Searching crystals that contain cerium for a given mean nearest-neighbour distance

Which of these 13 crystals that contain cerium has a mean nearest-neighbour distance of 2.9662 Å? We accept anything within 0.0300 Å and check candidates one by one with PBE calculations in GPAW. For every candidate we already know the mean atomic mass, listed below.

```
candidate   structure  mean atomic mass (u)
Li2CeAs2        P-3m1                    61
LaCeTa2Te2       P4mm                   149
CeO2         fluorite                    57
CeCuAgGe2       I-4m2                    91
CeIn5Rh        P4/mmm                   117
LaCeTa2Se2       P4mm                   133
LaCeTeO2         I4mm                    88
CeY              R-3m                   115
Ce2Ni5Cu5        Amm2                    74
SrCePdO4         I4mm                    57
CeHf3O8         Pm-3m                    67
CeAl2Ga2       I4/mmm                    67
Ce2Zn17          R-3m                    73
```

We can use a trend from earlier results: among crystals that contain cerium, the mean atomic mass and the mean nearest-neighbour distance mostly rise together. So when the mean nearest-neighbour distance should be larger, we pick a candidate whose mean atomic mass is higher.

We begin with CeO2. The calculation gives 2.3686 Å.

As the result falls short of the target, CeY, with a higher mean atomic mass of 115 u, is calculated next and gives 3.5114 Å.

If we draw a straight line through the last two points, the target sits near a mean atomic mass of 87 u. The nearest remaining candidate is LaCeTeO2, at 88 u, which gives 2.6033 Å.

A straight line through the last two results puts the target at a mean atomic mass of about 99 u. Of the crystals left, CeCuAgGe2 comes closest with 91 u, and it gives 2.6639 Å.

One thing to write down before we move on: this search finished without a hit. The rule we searched by and the numbers so far both point to a mean atomic mass between 91 u and 115 u, yet none of the candidates left untried has one in that range. Of everything we ran, CeCuAgGe2 came closest, at 2.6639 Å.